The question is at which strain along [001] under uniaxial stress the density of Pt2MoSi3 (Pmc2_1) comes to 10.608 g/cm³ to within 0.008 g/cm³. It is answered by calculations with PBE in VASP. Calculations can be carried out at the following settings only: -2.25, -1.5, -0.75 and 0 %.

Starting at 0 %, the calculation yields 10.555 g/cm³. At this stage the result is too low, and stretching a crystal usually lowers its density. Setting -1.5 % is therefore run next. It gives 10.633 g/cm³. Drawing a straight line through the two latest results puts the target near -1.02 %, so the next run is at -0.75 %. It gives 10.594 g/cm³. Settings -1.5 % and -0.75 % are neighbours, and the target of 10.608 g/cm³ lies between their results. Neither result is acceptable. The closest is that for -0.75 %, namely 10.594 g/cm³, and linear interpolation between the two suggests the target would be met at about -1.02 %.

The runs described above are listed below in the order in which they were carried out.

| strain (%) | density (g/cm³) |
|---|---|
| 0 | 10.555 |
| -1.5 | 10.633 |
| -0.75 | 10.594 |